Our task concerns Si2GeN4 (Imma). We look for the biaxial strain in the (001) plane at which its density is 4.929 g/cm³, within 0.008 g/cm³. The calculations use MACE-MPA-0 and run in MACE 0.3.16. Only the following settings can be chosen for a run: -2.4, -1.6, -0.8 and 0 %.

The first run is at 0 %. It gives 4.877 g/cm³. The current value is too low. Here the physics helps, since stretching a crystal usually lowers its density. The next setting is therefore −0.8 %. It gives 4.929 g/cm³. This result is within the tolerance. No more runs are needed.